# Finding the share of Si replaced by Sn that gives Si3Ge3N8 (C2) a target formation energy

At what share of Si replaced by Sn does the formation energy of Si3Ge3N8 (C2) come to -0.3665 eV/atom, within 0.0300 eV/atom? To find out, we ran PBEsol calculations in GPAW at several settings. Because runs can only be done at 0, 33.3, 66.7 and 100 %, the question has to be settled at one of these settings.

Starting from 100 %, the result is 0.0780 eV/atom. Since the extreme setting we began with gave a value that was too high, the search could only proceed in one direction. Running 66.7 % next gave -0.1435 eV/atom. A linear estimate based on the last two runs suggests about 33 %, so the next run is at 33.3 %, which comes out at -0.3546 eV/atom. That is close enough to the target of -0.3665 eV/atom, and no further runs are needed.